## Search for a chosen elastic constant C33 among crystals of space group P4/mmm that contain nitrogen

Which of 13 crystals of space group P4/mmm that contain nitrogen has an elastic constant C33 of 438.14 GPa, within 10.00 GPa? The elastic constant C33 is calculated for one candidate at a time, with PBEsol in VASP. For each candidate, the formation energy was calculated earlier. These values appear below.

| candidate | formation energy (eV/atom) |
|---|---|
| GaAlN2 | −0.77 |
| In2AgN | 0.71 |
| Sc3GaN4 | −1.57 |
| Sc2InBN4 | −0.60 |
| BaTaNO2 | −2.42 |
| CaMg2AsN | −0.91 |
| TiSiCN | −0.45 |
| YScN2 | −1.90 |
| CsMg4AsN2 | −0.45 |
| MgZr2N3Cl | −1.55 |
| InAlN2 | −0.36 |
| LuTiN2 | −1.86 |
| ScGaN2 | −1.04 |

Earlier results for crystals of space group P4/mmm that contain nitrogen suggest a rule. A higher formation energy mostly comes with a lower elastic constant C33. Candidates were chosen with this in mind.

The first candidate is MgZr2N3Cl. Its elastic constant C33 is 356.57 GPa.

The value is too low. The search moves to a lower formation energy. YScN2, with −1.90 eV/atom, gives 381.22 GPa.

The result is below the target. So the next candidate has a lower formation energy: BaTaNO2, at −2.42 eV/atom. It gives 444.68 GPa.

This is the crystal that was looked for. No further crystals were checked.